**Finding the share of W replaced by Ta that gives PtW3 (Pm-3n) a set mean nearest-neighbour distance**

The aim is to find the share of W replaced by Ta that gives PtW3 (Pm-3n) a mean nearest-neighbour distance of 2.6428 Å, to within 0.0040 Å. We run calculations with PET-OMAD-S in UPET to find it. Only the following settings are possible for the runs: 0, 16.7, 66.7, 83.3 and 100 %.

We begin with a run at 0 %. It gives 2.5667 Å.

The search started at one end of the range, and the result was too low. That leaves only the settings on one side. I chose 66.7 % for the next run. The result was 2.6079 Å.

The last change was in the right direction. It was not enough, so we go on to 83.3 %. This gives 2.6213 Å.

The result moved toward the target but fell short. We take a further step, to 100 %, and get 2.6407 Å.

This is within the tolerance of the target, so the search ends.